# Identifying a crystal with the required band gap among crystals that contain oxygen

From a set of 15 crystals that contain oxygen, a crystal with a band gap of 4.993 eV is sought, with a tolerance of 0.200 eV. The band gap is computed for one candidate at a time using HSE06 in the unnamed plane-wave code. For all candidates, the formation energy has already been calculated. The values are collected below.

```
candidate,structure,formation energy (eV/atom)
BaNiO2,Cmcm,-2.0350
Ta2O5,Cmmm,-2.9369
Ba2ScRuO6,Fm-3m,-2.5809
IrRuO4,Cmmm,-0.8846
CuBiO2,R-3m,-0.7910
Mg2ZrTi3O10,Cm,-3.1935
Y2TaN3O,Immm,-1.8208
SrW2O6,C2/m,-2.3800
NiCuO2,I4_122,-0.7860
KSrHf2O6,P4/mmm,-2.9078
SrMnTeO6,P312,-1.8278
ZnAlNO,Pca2_1,-1.5735
Ba2ScTaO6,Fm-3m,-3.3241
BaSrZr2O6,Imm2,-3.4069
NbInO4,P2/c,-2.3291
```

The selection of candidates is guided by earlier results for crystals that contain oxygen, in which a higher formation energy mostly goes with a smaller band gap.

For BaNiO2, the first crystal considered, the calculation gives 2.779 eV. The value lies below the target. The search therefore moves to Mg2ZrTi3O10, whose formation energy of −3.1935 eV/atom is lower, and obtains 4.729 eV. Fitting a straight line to the last two points gives a formation energy of roughly −3.3503 eV/atom for the target. Among the candidates left, Ba2ScTaO6, with −3.3241 eV/atom, is closest. Its result is 4.698 eV. For Ba2ScTaO6, the value departs from the target rather than approaching it. This indicates that other factors besides the formation energy play a role. The search goes on. Being below the target, this result points to a crystal with a lower formation energy. BaSrZr2O6, whose formation energy is −3.4069 eV/atom, gives 5.035 eV. This crystal meets the criterion, and no further candidates need to be examined.